**Crystals that contain indium with a prescribed band gap on the k-point mesh**

Calculations with PBE+U in VASP 6.6.1, done one candidate at a time, are used to find which of 11 crystals that contain indium has a band gap on the k-point mesh of 1.17 eV within 0.08 eV. Gaps under 0.1 eV are given as zero.

Known values of mean atomic mass for all candidates are listed below.

```
candidate    structure  mean atomic mass (u)
EuIn6Ni3          Pmmn                   102
MnIn2FeO6       P2_1/c                    44
V2InSbO6            P1                    43
MnIn2O4         spinel                    50
Cr2In2Tl2O7      P-3m1                    66
V2Al2In2O9        Pbam                    35
V3In2O8           P4bm                    39
V4In2O9           C2/m                    38
Na2InFeF7         Imma                    32
Gd2In10Ni       I4/mmm                   117
InCoF4          P2_1/c                    42
```

Earlier results for crystals that contain indium show that those with a higher mean atomic mass mostly have a smaller band gap on the k-point mesh. This guides the choice among the candidates. EuIn6Ni3 comes first. Its band gap on the k-point mesh is 0.00 eV. With the result too low, MnIn2O4 is chosen for its lower mean atomic mass of 50 u. It returns 1.14 eV. This is the crystal the search was looking for, found after two runs.